Which of 10 films that contain oxygen has an electron affinity of 5.2 eV, within 0.1 eV? To find out, the electron affinity is calculated for one candidate at a time with PBEsol in Quantum ESPRESSO.

The table below lists, for each candidate, the band gap obtained in earlier calculations.

\begin{tabular}{lrrr}
\hline
candidate & crystal structure & film & band gap (eV) \\
\hline
TaNbO5(010) & P2\_1/m & 7.7 Å & 2.4 \\
GaPN2O(010) & Cm & 8.8 Å & 2.8 \\
CdTiO3(10-11) & R-3 & 17.4 Å & 2.8 \\
Li4TaAlO6(010) & Amm2 & 10.3 Å & 3.3 \\
HfTiO4(100) & C2/m & 15.2 Å & 2.3 \\
Ba2CaMoO6(110) & Fm-3m & 5.9 Å & 2.6 \\
ZnHgO2(11-20) & P3m1 & 8.3 Å & 1.0 \\
SiO2(100) & P2\_1 & 8.7 Å & 5.2 \\
ScAlO3(100) & C2/m & 18.5 Å & 4.2 \\
MgTaNbO6(100) & P-42\_1m & 7.1 Å & 2.8 \\
\hline
\end{tabular}

For films that contain oxygen, earlier results suggest that the band gap and the electron affinity tend to move in opposite directions: a larger band gap mostly comes with a smaller electron affinity. This guides the choice of candidates.

1. For the first candidate, ScAlO3(100), the electron affinity is found to be 2.3 eV.
2. That result is too low, so a crystal with a smaller band gap comes next: ZnHgO2(11-20), whose band gap is 1.0 eV. It gives 5.2 eV.

This crystal is therefore the one the search was looking for.